This search looks for the share of Fe replaced by Hf that brings the lattice parameter a of Fe (bcc) to 2.857 Å (tolerance 0.005 Å). Calculations use PBE in GPAW. The available settings are limited to 0, 3.12, 6.25 and 12.5 %, and the answer must be sought among these.

First run at 0 %: 2.843 Å.

Since the first run already used an extreme setting and its value was too low, the search can only move one way. 6.25 % is next and gives 2.889 Å.

The linear estimate says about 1.9 %. We ran the nearest available setting, 3.12 %, and got 2.866 Å.

The target of 2.857 Å falls between the results for 0 % and 3.12 %, two neighbouring settings, but neither is within the tolerance. The closest is 3.12 %, at 2.866 Å. A straight line between the two results reaches 2.857 Å at about 1.9 %.